**Search over share of B replaced by Al for the Debye temperature of BP (zinc blende)**

For BP (zinc blende), the share of B replaced by Al is sought at which the Debye temperature equals 517.54 K to within 30.00 K. The runs are done with PBEsol in Quantum ESPRESSO. Runs are available only at 0, 25, 50, 75 and 100 %.

A first calculation at 0 % yields 1064.73 K.

With the extreme setting, the first result was too high. The search therefore continued on the one remaining side with 50 %, which gave 702.32 K.

By a straight line through the two latest values, the target lies at about 75 %. At 75 %, the nearest setting, the result is 610.02 K.

The change was in the right direction but too small. Going further, to 100 %, gives 535.95 K.

This is within the tolerance. The search ends after four runs.